The task is to find, among 10 crystals that contain indium, one with an isotopically pure lattice thermal conductivity at 300 K of 19 W/(m K), to within 1 W/(m K). Each candidate needs its own PET-MAD-S 1.6 calculation in UPET. The following table shows, for each candidate, the Debye temperature that earlier calculations report.

| candidate | structure | elastic Debye temperature (K) |
|---|---|---|
| In5SbAsP3 | R3m | 246.87 |
| ScAl2InN4 | R-3m | 797.39 |
| GaIn2SbAs2 | P3m1 | 232.10 |
| GaIn5Sb6 | P3m1 | 198.14 |
| AlGa2InSb4 | P3m1 | 237.42 |
| Al2InAsP2 | P3m1 | 368.70 |
| AlInSbP | Pmm2 | 275.30 |
| GaInSbAs | P3m1 | 245.68 |
| ScInN2 | R3m | 414.26 |
| GaIn6Sb7 | R3m | 201.62 |

Past results for crystals that contain indium guide the search. In these crystals a higher Debye temperature mostly means a higher isotopically pure lattice thermal conductivity at 300 K. For GaIn6Sb7, the first candidate, you obtain 11 W/(m K). The value is too low. Next is AlInSbP, whose Debye temperature of 275.30 K is higher, and the result is 19 W/(m K). The value is close enough to 19 W/(m K), so this crystal is the answer.